I search for the pressure that gives WGe2 (I4/mmm) a mean nearest-neighbour distance of 2.6926 Å (tolerance 0.0008 Å), calculating with PBE in CP2K 2026.2. Runs are possible at 0, 1.5, 3 and 4.5 GPa only, so I have to work with those points.

Starting point: 0 GPa, giving 2.7089 Å. The last result is too high, and pressure usually brings the atoms closer together. I therefore chose 1.5 GPa as the next setting. Result: 2.7031 Å. From a straight line through the last two runs the target should lie at about 4.2 GPa. At 4.5 GPa, the closest I can use, I get 2.6921 Å. The result matches the target of 2.6926 Å closely enough, so I end the search.